Crystals that contain zinc: selection by effective electron mass

The 12 crystals that contain zinc considered here are calculated one at a time with PBEsol in Quantum ESPRESSO, until one gives an effective electron mass of 0.054 mₑ within 0.010 mₑ. Values of the band gap from earlier calculations are given for each candidate in the table below.

| candidate | structure | band gap (eV) |
|---|---|---|
| ZnSe2O5 | C2/c | 3.031 |
| ZnBeS2 | P-4m2 | 2.931 |
| Zn6Cd2SeS7 | Cm | 1.392 |
| Zr3HfZn4O12 | R3 | 3.668 |
| Mg2ZnHgTe3S | Pmm2 | 0.527 |
| MgZn3Hg2S6 | Cm | 0.863 |
| Zn3CdHgTe5 | Cc | 0.607 |
| Mg3ZnGe2O8 | R-3m | 2.374 |
| ZnInPS | R3m | 0.703 |
| Zn6Te5Se | Cm | 1.049 |
| MgZn3Si4N8 | P1 | 3.434 |
| HfZn2SnO6 | R3 | 2.652 |

For crystals that contain zinc, earlier calculations indicate that the effective electron mass is mostly larger where the band gap is larger. The selection of candidates follows this trend. ZnBeS2 is taken first. Its effective electron mass is 0.404 mₑ. The result exceeds the target. The next candidate is therefore MgZn3Hg2S6, whose band gap is smaller at 0.863 eV, and it yields 0.135 mₑ. With the result above the target, Zn3CdHgTe5 follows, having a band gap of 0.607 eV, which is smaller. Its result is 0.053 mₑ. That result is within the tolerance, and this crystal is therefore the one sought.